Search over strain along [100] under uniaxial stress for a given band gap of ScGa2InN4 (Pm)

The aim is to find the strain along [100] under uniaxial stress at which the band gap of ScGa2InN4 (Pm) reaches 1.365 eV, to within 0.010 eV. This is answered with PBEsol calculations in GPAW. The crystal structures were relaxed beforehand with PBE, a different method from the one used for the values here. Only the settings 0, +1.5, +3 and +4.5 % are available for these runs.

Run one is made at 0 % and gives 1.436 eV. Next is +1.5 %, which gives 1.365 eV. It was chosen because the first run, at an extreme of the range, gave a value above the target, so only one side of the range was left to search. The result is within tolerance, which concludes the search.